The question addressed here is which of 12 films with (11-20) faces that contain sulfur has an ionisation energy of 5.77 eV, within 0.06 eV. The ionisation energy is calculated with PBE in Quantum ESPRESSO for one candidate at a time.

For each of the candidates, the band gap is known from previous calculations, as summarised in the table that follows.

```
candidate          crystal structure   film  band gap (eV)
Zn5Se4S(11-20)                   R3m  4.0 Å          2.476
GaCuS2(11-20)                   P3m1  3.8 Å          1.843
Pb3TeSeS(11-20)                 P3m1  6.6 Å          0.699
AlInS3(11-20)                    R3c  9.5 Å          1.363
Ca3Se2S(11-20)                 P-6m2  4.1 Å          2.564
CdHgSeS(11-20)                  P3m1  4.3 Å          1.748
ScCuS2(11-20)                   P3m1  9.4 Å          1.060
CdZnS2(11-20)                   P3m1  4.0 Å          2.623
Sn4PbTe2S3(11-20)                R3m  8.6 Å          0.957
MgCdSeS(11-20)                   R3m  8.4 Å          2.151
Zn4CdTeS4(11-20)                 R3m  6.0 Å          1.897
Zn4CdTe2S3(11-20)                R3m  4.1 Å          2.502
```

Earlier results for films with (11-20) faces that contain sulfur show that those with a larger band gap mostly have a higher ionisation energy, and this trend guides the choice of candidates.

Starting with MgCdSeS(11-20), the calculation gives an ionisation energy of 6.16 eV. The result is too high, so a candidate with a smaller band gap is needed, and CdHgSeS(11-20), at 1.748 eV, gives 5.80 eV. With this result, the crystal in question is identified as the one that was sought, after two runs in total.